Using pressure to adjust the band gap of Y2HfGeO7 (Cm)

The goal is a band gap of 2.312 eV for Y2HfGeO7 (Cm), with a tolerance of 0.006 eV. We vary the pressure and calculate each case with LDA in VASP. A different method, r2SCAN, was used to relax the structures first. Only a fixed set of settings can be run: 0, 2.5, 5, 7.5 and 10 GPa.

At 0 GPa, the starting point, the value comes out as 2.240 eV. The opening run, at one extreme of the settings, fell short of the target. Because of this, only settings on one side are left. We try 2.5 GPa next and obtain 2.279 eV. Drawing a straight line through the last two results, we expect the target near 4.6 GPa. We run at 5 GPa, the closest setting available, and obtain 2.284 eV. The last step went the right way but not far enough. The next run goes further, to 10 GPa, and gives 2.369 eV. From the last two points, a straight line predicts the target at roughly 6.6 GPa. At 7.5 GPa, the nearest available setting, we get 2.316 eV. The result lies within the tolerance, so no further runs are needed.